## Finding the share of Se replaced by S that gives K2Se (antifluorite) a target lattice parameter a

I searched for the share of Se replaced by S that gives K2Se (antifluorite) a lattice parameter a of 7.54 Å, accepting a deviation of 0.01 Å. All runs used PBE with VASP. Runs are possible at 0, 25, 50, 75 and 100 % and at no other settings.

At 0 %, the calculation gives 7.75 Å.

An extreme setting was used first, and the value it produced is too high. The remaining options are all on one side, so the next run is at 50 %, with the result 7.61 Å.

Drawing a straight line through the two most recent points puts the target near 75 %, so the next run is at 75 %, the closest setting available, and it yields 7.54 Å.

This lies within the tolerance, so the search ends here.